Aim: find the biaxial strain in the (0001) plane at which WMoTe2Se2 (P-6m2) has a minimum direct gap of 0.60 eV, within 0.02 eV. Calculations with PBE+D3(BJ) in VASP 6.6.1. Only the following settings are open for runs: -2.25, -1.5, -0.75 and 0 %.

Starting at 0 %, the result is 0.54 eV. The starting setting was the end of the available range, and its value was too low. The search can move in one direction only. Next: -1.5 %, giving 0.72 eV. A straight line through the last two runs reaches the target at about -0.50 %. Nearest available setting -0.75 %: 0.63 eV. The target 0.60 eV falls between the results of the neighbouring settings -0.75 % and 0 %. Neither is within tolerance. Best available: -0.75 %, 0.63 eV. By linear interpolation the target would be reached near -0.50 %.